So, for Mo2N (R-3m), we're looking for the biaxial strain in the (0001) plane where the Fermi velocity comes out at 4.00 ×10⁵ m/s, within 0.01 ×10⁵ m/s. Each run is a PW91 calculation in Elk. For the structures, we used ones already relaxed with PBE, a separate method from the one used here. The runs available to us cover -2.25, -1.5, -0.75 and 0 %, and nothing in between.

The first run, at -1.5 %, gives 4.03 ×10⁵ m/s. Since the value is above the target and one run doesn't show the direction, we add a second run at -0.75 %, which gives 3.99 ×10⁵ m/s. So we are within the tolerance of the target and can stop here. Between the runs, an interpolation puts exactly 4.00 ×10⁵ m/s at about -0.937 %.